Biaxial strain in the (001) plane as a control on the volume per atom of AlGaCu2S4 (I-4)

The task is to find the biaxial strain in the (001) plane at which the volume per atom of AlGaCu2S4 (I-4) reaches 17.88 Å³, within 0.02 Å³, using PET-OMAD-S calculations in UPET. Runs are possible at -3, -2, -1 and 0 % only, so the answer has to be one of these settings.

The first run, at 0 %, gives 18.15 Å³.
The value so far is too high. Since stretching a crystal usually gives it more volume, the next setting is -1 %, which gives 18.02 Å³.
According to a straight line through the two latest runs, the target should be met near -2.1 %. The nearest setting, -2 %, gives 17.88 Å³.
This is within the tolerance, and the search ends after three runs.